Problem: 9 crystals that contain silicon are candidates for a density of 9.532 g/cm³, within 0.100 g/cm³. We calculate them one by one with MS-PBEl in VASP.

Each candidate's mean atomic mass is available from the start:

| candidate | structure | mean atomic mass (u) |
|---|---|---|
| Nb2PtSi2 | Immm | 87.41 |
| Ti2WSi2 | P4/mbm | 67.15 |
| Mo2Si3Ge | Amm2 | 58.13 |
| V2Si3Ge | Amm2 | 43.13 |
| Ta2Si3Ge | Amm2 | 86.46 |
| Hf3TaSiC | Aem2 | 126.09 |
| TiWSiC3 | P3m1 | 49.30 |
| Nb2CuSi2 | Immm | 61.11 |
| WSi2 | I4/mmm | 80.00 |

Earlier results for crystals that contain silicon show mean atomic mass and density mostly rising together: a higher mean atomic mass, a higher density. The next candidate is chosen accordingly.

We start with Ti2WSi2: 7.560 g/cm³.

Since the value is too low, Nb2PtSi2 follows, its mean atomic mass being higher at 87.41 u. It yields 9.544 g/cm³.

This crystal meets the tolerance and ends the search.